Using VASP 6.6.1 with PBEsol, we change the strain along [001] under uniaxial stress for C (diamond) until its maximum zone-centre phonon frequency without LO shift lies within 1 cm⁻¹ of 1318 cm⁻¹. The available settings are -0.8, 0, +0.8 and +1.6 %, and no others.

Starting point: 0 %, giving 1306 cm⁻¹. Since one run cannot tell which way raises the value, the next run is at -0.8 %, giving 1318 cm⁻¹. The result is close enough to 1318 cm⁻¹, and the search ends here.